# Searching gallium-doped crystals for a wanted substitution energy

Here it is shown how one of 11 gallium-doped crystals can be found with a substitution energy within 0.10 eV of 0.63 eV. Each calculation is made with r2SCAN in the unnamed plane-wave code and covers a single candidate.

The table below gives the change in volume per atom for each candidate, as obtained in earlier calculations.

```
candidate,crystal structure,defect,change in volume (%)
Ge3SnC4,Pm,"Ga-doped, cell of 32 atoms",0.155
ThCoSn,P-62m,"Ga-doped, cell of 27 atoms",-1.220
CaZnC2O6,R-3,"Ga-doped, cell of 40 atoms",1.938
InAg2BSe4,I-4,"Ga-doped, cell of 32 atoms",-1.633
TiAl3,Cu3Au type,"Ga-doped, cell of 64 atoms",-0.062
CdGeAs2,I-42d,"Ga-doped, cell of 32 atoms",-0.061
Ti2InN,P6_3/mmc,"Ga-doped, cell of 32 atoms",-1.198
Nb5Si3,P6_3/mcm,"Ga-doped, cell of 32 atoms",0.492
Al5Mo,R-3c,"Ga-doped, cell of 48 atoms",0.025
Al3Ru2,I4/mmm,"Ga-doped, cell of 45 atoms",0.027
MgSe,wurtzite,"Ga-doped, cell of 48 atoms",0.338
```

Among gallium-doped crystals, a larger change in volume per atom has mostly been found together with a higher substitution energy in earlier results. The search is guided by this rule. The calculation is first made for Ga-doped MgSe, giving 2.82 eV. This result is too high, so a crystal with a smaller change in volume per atom is chosen next: Ga-doped InAg2BSe4, whose change in volume per atom is -1.633 %. It gives -0.01 eV. By a linear estimate through the last two points, a change in volume per atom of about -1.187 % would be needed. Of the candidates not yet calculated, Ga-doped Ti2InN comes nearest, at -1.198 %, and its result is -0.32 eV. With Ga-doped Ti2InN, the search has moved away from the target, contrary to the rule of thumb. Change in volume per atom is thus only a rough guide, and further candidates are tried. A larger change in volume per atom should bring the value up, so Ga-doped TiAl3 is chosen, with -0.062 %. Its result is 0.06 eV. This result is too low, so a crystal with a larger change in volume per atom is chosen next: Ga-doped Al3Ru2, whose change in volume per atom is 0.027 %. It gives 0.63 eV. With this crystal the target is reached, so no further candidates need to be calculated.